This search looks for the pressure that gives In2SbAs (P-4m2) a density of 5.47 g/cm³, with a tolerance of 0.03 g/cm³. All runs use RPBE in SIESTA 5.4.2. Runs are available only at 0, 1.5, 3 and 4.5 GPa.

At 0 GPa, the first result is 5.10 g/cm³. So far the value was too low. The next setting, 1.5 GPa, lies on the side indicated by the fact that pressure raises the density. Its result was 5.29 g/cm³. A straight line through the last two runs reaches the target at about 2.9 GPa. The nearest available setting, 3 GPa, gives 5.46 g/cm³. The value is close enough to the target, so no further run is needed. The search took three runs.

The following table gives every run described above, in order of execution.

| pressure (GPa) | density (g/cm³) |
|---|---|
| 0 | 5.10 |
| 1.5 | 5.29 |
| 3 | 5.46 |